Here the task is to find which share of Al replaced by Ti gives AlRu (CsCl type) a density of 8.47 g/cm³, within 0.03 g/cm³, and PET-OMat-S calculations in UPET do the work. What we have to work with is a fixed set of settings, namely 0, 33.3, 66.7 and 100 %.

We start at 66.7 %, which gives 8.28 g/cm³. Too low, but one run alone doesn't show the direction, so we try 0 % next and get 7.84 g/cm³. Following a straight line through the last two results lands us near 96 %. Running at the closest setting, 100 %, we get 8.46 g/cm³. This lands close enough to 8.47 g/cm³, so we are done after three runs.